### Crystals that contain hafnium: finding a match for a target band gap

The question is which of 14 crystals that contain hafnium reaches a band gap of 5.52 eV, give or take 0.20 eV. Each candidate gets its own LAK calculation in VASP 6.6.1. The geometries come from an earlier relaxation with PBE.

We already have the mean atomic mass for every candidate, listed below.

\begin{tabular}{lrr}
\hline
candidate & structure & mean atomic mass (u) \\
\hline
HfTiGe2 & Pmma & 92.90 \\
HfNi2 & cubic Laves & 98.63 \\
Mg2HfSiO6 & R3 & 35.12 \\
Sr2HfTiO6 & I4/m & 49.76 \\
Sr2HfTiO6 & Amm2 & 49.76 \\
SrHfO3 & I4/mcm & 62.82 \\
ZrHfSi2 & Pmc2\_1 & 81.47 \\
HfSi2PbO8 & Cmm2 & 47.49 \\
HfTiO4 & P2\_1/m & 48.39 \\
Ba3HfTi2O9 & P4mm & 55.35 \\
NaLaHf2O6 & Amm2 & 61.49 \\
HfTi2CN2 & I4/mmm & 52.37 \\
Ba3HfPb2O9 & P4/mmm & 76.59 \\
HfTiN & Cmmm & 80.12 \\
\hline
\end{tabular}

Earlier results for crystals that contain hafnium show that those with a higher mean atomic mass mostly have a smaller band gap. We can use that to guide the choice.

1. Our first calculation is for HfTiN, and it gives 0.00 eV.
2. Too low. Next is Mg2HfSiO6, whose mean atomic mass is lower at 35.12 u, and it gives 5.65 eV.

That's on target: Mg2HfSiO6 gives 5.65 eV, and it took two runs in total.